Adjustment of the volume per atom of Sc3In2N5 (I4/mmm) by variation of the biaxial strain in the (001) plane

The volume per atom of Sc3In2N5 (I4/mmm) is to be brought to 12.138 Å³, within 0.020 Å³, by choice of the biaxial strain in the (001) plane. Runs at several settings are calculated with MACE-MPA-0+D3(BJ) in MACE 0.3.16. Runs may be carried out at 0, +1, +2 and +3 %, and at no other settings.

The first run is made at 0 %, and 11.798 Å³ is obtained.

It is known that stretching a crystal usually gives it more volume. With the current value too low, the search was therefore moved to +2 %, which gave 12.127 Å³.

The target of 12.138 Å³ is reached within the tolerance. No further settings were tried.